Calculations with PBE in Quantum ESPRESSO are run on 11 crystals of space group R3m that contain oxygen in turn. The aim is a density of 3.9 g/cm³. The tolerance is 0.2 g/cm³.

The following table lists the mean atomic mass of the candidates, which is already known.

<table>
<tr><th>candidate</th><th>mean atomic mass (u)</th></tr>
<tr><td>CoPdSeO</td><td>65.1</td></tr>
<tr><td>Sr2ZrHfO6</td><td>54.1</td></tr>
<tr><td>TiGe2SnO6</td><td>40.8</td></tr>
<tr><td>AlInHgO4</td><td>58.1</td></tr>
<tr><td>V3IrO6</td><td>44.1</td></tr>
<tr><td>ZrAlIn2BO6</td><td>41.3</td></tr>
<tr><td>TiBiO3</td><td>61.0</td></tr>
<tr><td>CoPtSeO</td><td>87.2</td></tr>
<tr><td>AlAgSeO</td><td>57.5</td></tr>
<tr><td>Zn2AlGaIn2O8</td><td>41.8</td></tr>
<tr><td>CaTiO3</td><td>27.2</td></tr>
</table>

Earlier results for crystals of space group R3m that contain oxygen show that those with a higher mean atomic mass mostly have a higher density. This guides the choice of candidates. The search starts with ZrAlIn2BO6. The result is 4.5 g/cm³. Since the value is too high, the next crystal needs a lower mean atomic mass. TiGe2SnO6 has a mean atomic mass of 40.8 u. Its calculated value is 5.1 g/cm³. For TiGe2SnO6, the value went the wrong way. The mean atomic mass alone does not determine the result. The search goes on. Since the value is too high, the next crystal needs a lower mean atomic mass. CaTiO3 has a mean atomic mass of 27.2 u. Its calculated value is 3.8 g/cm³. Its result matches the target of 3.9 g/cm³ within the tolerance. This crystal is the one sought.